## Searching crystals of three elements for a target minimum direct gap

The aim is to find which of 13 crystals of three elements has a minimum direct gap of 4.39 eV to within 0.10 eV. Candidates are taken one at a time and calculated with PBEsol0 in the unnamed plane-wave code. The crystal structures had been relaxed with r2SCAN before these calculations.

The mean atomic mass is known beforehand for all candidates and is given in the following table.

| candidate | mean atomic mass (u) |
|---|---|
| NbAlO4 (P-4m2) | 31 |
| SrTiO3 (cubic perovskite) | 37 |
| ZrTiS4 (Pmmn) | 45 |
| VInO4 (Cmmm) | 38 |
| ZrTiO4 (Pmmn) | 34 |
| Zn2Cd3Te5 (R3m) | 111 |
| ScNbO4 (P-4m2) | 34 |
| GaInSb2 (Pmn2_1) | 107 |
| ZrTiSe4 (Pmmn) | 76 |
| NbInO4 (Cmmm) | 45 |
| Cd3Hg2Te5 (R3m) | 138 |
| TaInO4 (Cmmm) | 60 |
| La5ScO9 (Cm) | 59 |

In crystals of three elements, as earlier results show, the minimum direct gap mostly decreases as the mean atomic mass becomes higher. This served as our guide in the search.

We start with ZrTiSe4, which gives 1.60 eV. To bring the value up, we take NbAlO4, which has a lower mean atomic mass (31 u). This gives 4.34 eV. That matches the target of 4.39 eV, and the search stops after two runs.